Goal: find among 13 crystals that contain germanium one with a density of states near the Fermi level of 0.11 states/eV per atom within 0.01 states/eV per atom. Candidates are calculated one after another using revPBE in SIESTA. Earlier calculations give the mean nearest-neighbour distance for every candidate. These values are listed here.

```
candidate,mean nearest-neighbour distance (Å)
TiTaSiGe (Cm),2.60
TiNbGe4 (F222),2.68
Ni2Pt2Si3Ge (Pm),2.41
PdIr3Si3Ge (Pm),2.44
Si2GeSn (P3m1),2.52
Ir4Si3Ge (Pm),2.45
NiPdSiGe (Pmn2_1),2.41
Ge3Sn3C2 (R3m),2.31
Ca2CdGe (Fmmm),3.24
TiTaGe4 (F222),2.68
MoGe (WC type),2.61
Ge3C (P-4m2),2.22
Ni3PdGe4 (Pm),2.42
```

Guide for this search: among crystals that contain germanium, those with a larger mean nearest-neighbour distance mostly have a higher density of states near the Fermi level. This comes from earlier results.

The first candidate is MoGe. Its density of states near the Fermi level comes out as 0.42 states/eV per atom. That is too high. Next comes a crystal with a smaller mean nearest-neighbour distance: Ge3C, at 2.22 Å. It gives 0.11 states/eV per atom. This is the crystal that was looked for. The search ends here.